## Screening of crystals of four elements for a given formation energy

Which of 14 crystals of four elements reaches a formation energy of -2.176 eV/atom, within 0.100 eV/atom? We answer by computing candidates in turn with PW91 in SIESTA.

The following table gives the known mean atomic mass for all candidates.

```
candidate             mean atomic mass (u)
Sr2ZrHfO6 (I4/m)                     54.09
Sr2ZrTiO6 (P4/mmm)                   41.03
BaAl2PbO6 (P4/mmm)                   49.45
MgHg4SeS4 (R3m)                     103.39
LiMgAuSn (F-43m)                     86.73
ZnGaTlO4 (R3m)                       57.64
Al4Ga3Sb5As2 (R3m)                   76.84
Hf4Nb2CN5 (P-3m1)                    81.82
CoNi2IrSi4 (Pm)                      60.11
Hf4Mo2CN5 (P-3m1)                    82.33
ZnH2SO5 (P-1)                        19.94
Cs2Pb2Br3Cl3 (P-4m2)                102.63
Al2GaInO6 (Cm)                       33.45
ScZnTlO4 (R3m)                       54.10
```

Previous results on crystals of four elements indicate that the formation energy is mostly higher where the mean atomic mass is higher. The search relies on this trend. Cs2Pb2Br3Cl3 is calculated first. The result is -1.612 eV/atom. Since the value is above the target, we try LiMgAuSn, with a lower mean atomic mass of 86.73 u. This gives -0.414 eV/atom. LiMgAuSn departs from the expected trend. Its result lies further from the target. Other factors besides the mean atomic mass must matter. Since the value is above the target, we try Sr2ZrTiO6, with a lower mean atomic mass of 41.03 u. This gives -3.343 eV/atom. A straight line through the last two results puts the target at a mean atomic mass of about 59.24 u. Among the remaining candidates, CoNi2IrSi4 comes nearest, at 60.11 u. It gives -0.530 eV/atom. We draw a straight line through the last two results. It places the target near a mean atomic mass of 48.95 u. The nearest remaining candidate, BaAl2PbO6 at 49.45 u, gives -2.246 eV/atom. BaAl2PbO6 gives -2.246 eV/atom. This satisfies the target of -2.176 eV/atom.